### Which biaxial strain in its plane puts the ionisation energy of ZrHf2S6 (single layer) where we want it

To find the biaxial strain in its plane that brings the ionisation energy of ZrHf2S6 (single layer) to 6.560 eV (within 0.009 eV), I ran a series of PBE calculations with CP2K. Before these calculations, the structures had been relaxed with a different method, PBEsol. The choice is limited to -0.75, 0, +0.75 and +1.5 %, so any answer has to be one of those.

A first calculation at 0 % comes out at 6.449 eV. Too low, but a single run doesn't show the trend. A second run at +1.5 % gives 6.559 eV. The result is within the tolerance around the target, which ends the search after two runs.